Using MACE 0.3.16 and MACE-MPA-0, the maximum zone-centre phonon frequency without LO shift of 9 crystals with the rock-salt structure is calculated candidate by candidate until one reaches 291.82 cm⁻¹ within 6.00 cm⁻¹.

The volume per atom of each candidate is known from earlier calculations and is listed in the table below.

| candidate | volume per atom (Å³) |
|---|---|
| NbP | 15.19 |
| KF | 19.94 |
| ThS | 23.44 |
| VN | 8.43 |
| ScN | 11.52 |
| MgO | 9.64 |
| KCl | 32.71 |
| NaCl | 23.31 |
| TmAs | 23.78 |

For crystals with the rock-salt structure, a larger volume per atom mostly goes with a lower maximum zone-centre phonon frequency without LO shift, as earlier results show. We use this to choose.

Starting with KF, the calculation gives a maximum zone-centre phonon frequency without LO shift of 164.77 cm⁻¹. To bring the value up, the next candidate has a smaller volume per atom: MgO (9.64 Å³). It returns 329.80 cm⁻¹. The last two results, joined by a straight line, point to a volume per atom of about 12.01 Å³. Nearest among those left is ScN (11.52 Å³), which yields 287.84 cm⁻¹. Here we have found the crystal in question, and no further run is needed.